### Finding a target lattice parameter a among crystals of space group P-6c2

The task is to find, among 10 crystals of space group P-6c2, one whose lattice parameter a is 6.93 Å within 0.03 Å. The lattice parameter a comes from PBE+U calculations in VASP 6.6.1, run for one candidate at a time. The table below gives the known mean atomic mass of each candidate.

\begin{tabular}{lr}
\hline
candidate & mean atomic mass (u) \\
\hline
RbCaV3O9 & 30 \\
NaBe3NiF9 & 20 \\
CsBe3CoF9 & 28 \\
RbMnHg3F9 & 65 \\
RbZn3NiF9 & 37 \\
EuSi4O9 & 29 \\
KNiHg3F9 & 62 \\
RbBe3CoF9 & 24 \\
RbCoHg3F9 & 66 \\
KVGe3O9 & 32 \\
\hline
\end{tabular}

In earlier results for crystals of space group P-6c2, the mean atomic mass and the lattice parameter a mostly rise together. A higher mean atomic mass therefore points to a larger lattice parameter a, and that guides the choice. First up is EuSi4O9. Its lattice parameter a comes out at 6.46 Å. The last result lies below the target. Going to a higher mean atomic mass, the choice is KNiHg3F9 with 62 u, giving 6.92 Å. That is within the tolerance, so this crystal is the one being looked for.